### Searching mercury-doped crystals for a chosen substitution energy

The question is which of 11 mercury-doped crystals has a substitution energy of 1.364 eV, within 0.100 eV. The substitution energy is calculated for one candidate at a time with MACE-MPA-0 in MACE.

The table below lists one value per candidate. That value is the distance to the site's neighbours, taken from earlier calculations.

```json
[
  {"candidate": "Ba3Na2SrLi2H12", "crystal structure": "P-4m2", "defect": "Hg-doped, cell of 40 atoms", "mean distance to neighbours (Å)": 2.0323},
  {"candidate": "NaLiNb2O6", "crystal structure": "R3", "defect": "Hg-doped, cell of 40 atoms", "mean distance to neighbours (Å)": 2.4414},
  {"candidate": "AlGaIn2Sb3As", "crystal structure": "Cm", "defect": "Hg-doped, cell of 32 atoms", "mean distance to neighbours (Å)": 2.7744},
  {"candidate": "GaInAsP", "crystal structure": "P3m1", "defect": "Hg-doped, cell of 32 atoms", "mean distance to neighbours (Å)": 2.5979},
  {"candidate": "AlGa3In2As6", "crystal structure": "P3m1", "defect": "Hg-doped, cell of 48 atoms", "mean distance to neighbours (Å)": 2.6574},
  {"candidate": "GaIn2SbAs2", "crystal structure": "P3m1", "defect": "Hg-doped, cell of 36 atoms", "mean distance to neighbours (Å)": 2.7718},
  {"candidate": "GaInSe2", "crystal structure": "–", "defect": "Hg-doped, sheet, cell of 32 atoms", "mean distance to neighbours (Å)": 2.7932},
  {"candidate": "Cu2ZnSnSe4", "crystal structure": "I-42m", "defect": "Hg-doped, cell of 32 atoms", "mean distance to neighbours (Å)": 2.6846},
  {"candidate": "Al2AsP", "crystal structure": "R3m", "defect": "Hg-doped, +4.5% biaxial strain in the (0001) plane, cell of 28 atoms", "mean distance to neighbours (Å)": 2.6730},
  {"candidate": "Sc3GaN4", "crystal structure": "R-3m", "defect": "Hg-doped, cell of 32 atoms", "mean distance to neighbours (Å)": 2.3185},
  {"candidate": "LuCu2O4", "crystal structure": "I4_1/a", "defect": "Hg-doped, cell of 28 atoms", "mean distance to neighbours (Å)": 2.2371}
]
```

Earlier results for mercury-doped crystals show a trend. Those with a larger distance to the site's neighbours mostly have a lower substitution energy. This guides the choice of candidate. Candidate one is Hg-doped GaInSe2. The calculated value is 0.609 eV. The result falls short. Next comes Hg-doped AlGa3In2As6, with a smaller distance to the site's neighbours of 2.6574 Å. The calculation gives 1.398 eV. This crystal meets the target of 1.364 eV. The search ends here.